## Crystals that contain scandium screened for volume per atom

Among 8 crystals that contain scandium, one with a volume per atom of 13.549 Å³ (tolerance 0.100 Å³) is sought. Each candidate is calculated in turn at the PBEsol level in VASP.

The mean atomic mass of each candidate is already known and is listed below.

| candidate | structure | mean atomic mass (u) |
|---|---|---|
| Sc2TiBiO6 | R3 | 44.28 |
| Li3ScPd4 | Im-3m | 61.43 |
| LaSc3Bi2O9 | Cm | 55.72 |
| LuScAl2O6 | Imm2 | 36.99 |
| ScTe | rock salt | 86.28 |
| ScAlGa2N4 | P-42m | 33.43 |
| Sc2GaInO6 | P-3m1 | 37.04 |
| ScTaCO | P-6m2 | 63.48 |

Earlier results for crystals that contain scandium show that those with a higher mean atomic mass mostly have a larger volume per atom. This guides the choice of candidates.

Starting with Li3ScPd4, the result is 14.019 Å³. Above target. Next is LaSc3Bi2O9, with a lower mean atomic mass (55.72 u). Result: 13.488 Å³. This is the required crystal. The search is complete after two runs.